Calculations with PBE in CP2K, made for one candidate at a time, are used to identify which of 16 crystals that contain zirconium has a formation energy of -2.8470 eV/atom, within 0.1000 eV/atom.

For each candidate, the volume per atom is known from earlier calculations and is given here.

| candidate | structure | volume per atom (Å³) |
|---|---|---|
| Zr2TaNbO8 | P-4m2 | 11.15 |
| ZrHfNb2O8 | P422 | 11.21 |
| ZrZn3 | Fm-3m | 16.54 |
| Zr2Si3Ge | C2/m | 17.31 |
| ZrSi2Ge4Pb | Pm | 23.18 |
| ZrTiS4 | P4/nbm | 19.93 |
| ZrMo | CsCl type | 18.61 |
| ZrHf | P-3m1 | 23.06 |
| ZrHfGe2O8 | P2 | 12.68 |
| ZrTiO4 | Pc | 11.18 |
| ZrNbPb2O6 | P4/mmm | 14.19 |
| ZrTa2C3 | P-3m1 | 11.71 |
| NaLaZr2O6 | Fm-3m | 14.19 |
| SrZrC4 | C2/m | 14.42 |
| ZrHfNbNiSi4 | P1 | 15.84 |
| Cs2ZrWCl6 | P-3m1 | 29.63 |

Guided by earlier results for crystals that contain zirconium, in which a larger volume per atom mostly came with a higher formation energy, the search picks its candidates accordingly.

The search starts with ZrZn3, whose formation energy is found to be -0.1486 eV/atom. This is too high, so a crystal with a smaller volume per atom comes next: Zr2TaNbO8, whose volume per atom is 11.15 Å³. It gives -2.8566 eV/atom. That crystal meets the target of -2.8470 eV/atom, and the search stops here.